The search varies the thickness of a film with (11-20) faces until the ionisation energy of Al2PN (P3m1) matches 5.788 eV within 0.040 eV, using HSE06 in VASP. The geometries rest on a prior relaxation with PBE, a different method from the one used for the values. Only the settings 3.5, 5.2, 7 and 8.7 Å are available for this search.

The initial setting is 5.2 Å, and the result is 5.905 eV. This is above the target. One run does not show which way to move, so a second run follows at 8.7 Å. It gives 5.543 eV. Since the results at 5.2 Å and 8.7 Å bracket the target, the search continues at 7 Å, between the two. This gives 5.809 eV. The value falls within the tolerance of the target, which ends the search.